Among 11 crystals that contain silicon, a crystal with an effective hole mass of 1.65 mₑ, within 0.07 mₑ, is sought. Candidates are calculated one after another with r2SCAN, using the unnamed plane-wave code. The band gap of each candidate is known from earlier calculations and is listed below.

```
candidate              band gap (eV)
Si4PbC5 (P3m1)                  0.39
TiSi4C5 (I-4m2)                 1.29
Si3CO8 (C2)                     6.75
Y2Si2Se7 (C2/m)                 0.85
Ag2SiTe3 (Cmc2_1)               0.82
Cd2SiGeAs2P2 (C2)               1.18
Si3Ge4SnC8 (Fmm2)               1.89
Sr3TaIn3Si2O14 (P321)           3.58
Zn2Cd2SiGeS8 (C2/m)             0.40
ZrHf2Si4SnO16 (Immm)            2.77
HfTi2SiO8 (Pm)                  2.17
```

For crystals that contain silicon, the effective hole mass is mostly larger where the band gap is larger, according to earlier results. This relation informs the selection.

The first calculation concerns Y2Si2Se7. Its effective hole mass comes out at 0.59 mₑ.

To bring the result up, a candidate with a larger band gap is needed. The next calculation is for ZrHf2Si4SnO16, with a band gap of 2.77 eV, and gives 1.63 mₑ.

The calculation for ZrHf2Si4SnO16 gives 1.63 mₑ, which meets the target of 1.65 mₑ. In total, two runs were required.